Calculations with r2SCAN+D3(BJ)-ATM in the unnamed code were used to find the biaxial strain in the (0001) plane at which TiZnO3 (R-3) has a density of 5.09 g/cm³, within 0.01 g/cm³. No setting other than -1.2, 0, +1.2 and +2.4 % is accessible to the calculations.

A first calculation at 0 % yielded 5.23 g/cm³.

So far the result is too high. It is known that stretching a crystal usually lowers its density. The search therefore moves to +2.4 %. There the value is 5.09 g/cm³. This meets the tolerance. In total, the search required two runs.